We search 12 crystals that contain scandium for an effective electron mass of 0.84 mₑ within 0.05 mₑ, calculating each candidate separately with PBEsol in Quantum ESPRESSO.

Earlier calculations supply these values of the band gap for the candidates:

| candidate | structure | band gap (eV) |
|---|---|---|
| LaScO3 | C2/m | 3.0 |
| ScV2GaO8 | P-1 | 2.0 |
| Li2ScRhO4 | P-3m1 | 1.0 |
| ScAlN2 | Pca2_1 | 1.3 |
| Sc2AlN3 | P3m1 | 2.6 |
| ScGaIn2N4 | Pm | 1.0 |
| ScPO4 | Cmmm | 1.2 |
| Sc2AlInN4 | Imma | 0.7 |
| ScIn5N6 | Cm | 0.4 |
| ScInO3 | R3 | 3.1 |
| SrSc2ZrO6 | P4/mmm | 1.4 |
| YSc2GaN4 | P2/m | 0.4 |

This trend holds for crystals that contain scandium in earlier results: as the band gap gets larger, the effective electron mass mostly gets larger. It guides which candidate comes next.

The first candidate is ScGaIn2N4, with an effective electron mass of 0.17 mₑ. To raise the value, the next candidate is ScV2GaO8, with a larger band gap of 2.0 eV. It gives 2.38 mₑ. A linear estimate through the last two results gives a band gap of about 1.3 eV for the target. ScAlN2, at 1.3 eV, comes closest among those left and yields 0.81 mₑ. The answer is ScAlN2, which gives 0.81 mₑ and so meets the target.